**Locating the wanted defect formation energy among zinc vacancies**

Goal: a defect formation energy of 3.8 eV, within 0.2 eV, among 11 zinc vacancies. One candidate per run, calculated with SevenNet-l3i5 in SevenNet 0.13.0. The table lists the outward shift of the neighbours for each candidate, taken from earlier calculations.

```
candidate,crystal structure,defect,mean outward shift of neighbours (Å)
Zn2SeS,P3m1,"Zn vacancy (next to 1 S and 3 Se), −3% biaxial strain in the (0001) plane, cell of 35 atoms",-0.26
Na2ZnS2,Ibam,"Zn vacancy, cell of 29 atoms",0.19
ZnSnO3,R-3,"Zn vacancy, cell of 39 atoms",0.12
HfZn2O4,spinel,"Zn vacancy, cell of 27 atoms",0.21
LiZn3CdPt3,P-4m2,"Zn vacancy (next to 4 Cd, 4 Pt and 4 Zn), cell of 31 atoms",-0.06
ZnSiN2,P3m1,"Zn vacancy, −0.75% biaxial strain in the (0001) plane, cell of 35 atoms",-0.05
MgZn2CdO4,P3m1,"Zn vacancy (site 1 of 2), cell of 31 atoms",0.21
CaZn2P2,P-3m1,"Zn vacancy, cell of 29 atoms",0.06
Zn3Cd2Te2S3,R3m,"Zn vacancy (site 2 of 3), cell of 29 atoms",0.18
ZnTe,I-4m2,"Zn vacancy, +1.6% biaxial strain in the (001) plane, cell of 31 atoms",-0.25
ZnS,P6_3mc,"Zn vacancy (site 2 of 3), cell of 35 atoms",-0.05
```

Among zinc vacancies, earlier results show that a larger outward shift of the neighbours mostly goes with a higher defect formation energy. This guides the choice of candidates.

1. Starting with the Zn vacancy in LiZn3CdPt3, the result is 0.5 eV.
2. Next, with a larger outward shift of the neighbours: the Zn vacancy in HfZn2O4 (0.21 Å), giving 5.2 eV.
3. The last two results give a linear estimate of about 0.13 Å for the outward shift of the neighbours, so the Zn vacancy in ZnSnO3, at 0.12 Å, is next. It gives 5.1 eV.
4. Too high. A candidate with a smaller outward shift of the neighbours is next, the Zn vacancy in ZnS (-0.05 Å), which gives 3.9 eV.

This crystal is the match, found after four runs.